Task: find the pressure that brings the volume per atom of Li2AuSn (F-43m) to 14.83 Å³ (tolerance 0.10 Å³). Method: LDA, program: GPAW. Only the following settings are available for calculation: 0, 4, 8 and 16 GPa.

A first calculation at 0 GPa returns 16.15 Å³. The last result is too high, and pressure lowers the volume per atom. Accordingly, 4 GPa is tried next. It yields 15.39 Å³. Fitting a straight line to the last two runs gives roughly 6.9 GPa. The closest setting is 8 GPa, where the value is 14.79 Å³. This meets the target 14.83 Å³ within the tolerance. The search ends, having taken three runs.

The following table gives all runs in chronological order.

| pressure (GPa) | volume per atom (Å³) |
|---|---|
| 0 | 16.15 |
| 4 | 15.39 |
| 8 | 14.79 |